We seek the pressure at which GaN (zinc blende) has a density of 6.40 g/cm³, to within 0.01 g/cm³. The answer comes from r2SCAN calculations run in the unnamed code. The accessible settings are limited to 0, 0.3, 0.7, 7.5 and 10 GPa.

The initial run is made at 0 GPa and gives 6.11 g/cm³.

The value so far is too low. It is known that pressure raises the density. The next run therefore uses 0.7 GPa, which gives 6.13 g/cm³.

Fitting a straight line through the last two runs suggests about 10.15 GPa. At 10 GPa, the nearest available setting, the value is 6.40 g/cm³.

This result is within the tolerance. No further run is needed.